## Search over biaxial strain in the (001) plane for a wanted mean nearest-neighbour distance of Cu2HgGeS4 (I-42m)

The aim of this search is to find the biaxial strain in the (001) plane at which the mean nearest-neighbour distance of Cu2HgGeS4 (I-42m) reaches 2.3045 Å, within 0.0005 Å. Each setting is checked by a calculation with PBEsol in the unnamed code. No runs can be made between the listed settings, which are 0, +0.75, +1.5 and +2.25 %.

Starting at 0 %, the workflow obtains 2.3009 Å. The value obtained so far is too low. Because stretching a crystal usually moves its atoms apart, the search moves to +0.75 %, which gives 2.3044 Å. With this, the target of 2.3045 Å is met within the tolerance, and no further runs are needed.